The question here is which strain along [100] under uniaxial stress brings the volume per atom of CdHg2Te3 (C2) to 30.235 Å³, with a tolerance of 0.010 Å³. The runs were done with PBEsol in Quantum ESPRESSO. We can run the calculations at -0.75, 0, +0.75 and +1.5 %, and at no other settings.

The search begins with a run at +0.75 %, which gives 30.150 Å³.

The value so far is too low. Since stretching a crystal usually gives it more volume, the next run uses +1.5 %, which gives 30.233 Å³. That is within the tolerance, which ends the search after two runs.